# A crystal with a chosen longitudinal speed of sound from among crystals that contain indium

We search 11 crystals that contain indium for one with a longitudinal speed of sound of 7.10 km/s (to within 0.10 km/s), calculating candidates one by one with LDA in CP2K.

Earlier calculations give the volume per atom of each candidate, listed below.

```
candidate,structure,volume per atom (Å³)
ScInCu2O4,C2/m,12.9
AlGaIn2O6,P-6m2,11.1
Al2InAs2P,I-4m2,23.1
In3As2P,I-4m2,26.7
AlIn3Sb3P,R3m,29.9
AlInO3,R3c,10.0
AlGaInP3,P3m1,21.5
InSb,Cmcm,26.7
Al2GaInS6,R3,18.0
In3Sb2P,Imm2,30.5
AlInAs2,P-4m2,24.8
```

Earlier results for crystals that contain indium show that those with a larger volume per atom mostly have a lower longitudinal speed of sound, which guides our choice among them.

We start with AlIn3Sb3P, which gives 4.07 km/s. The result is below the target. Next is ScInCu2O4, with a smaller volume per atom of 12.9 Å³, giving 6.00 km/s. The value is too low, and AlInO3, having a smaller volume per atom of 10.0 Å³, is therefore examined. It gives 7.22 km/s. Fitting a straight line to the last two results gives a volume per atom near 10.3 Å³. Running AlGaIn2O6, at 11.1 Å³, yields 7.08 km/s. This crystal is the one we were looking for, and the search ends here after four runs.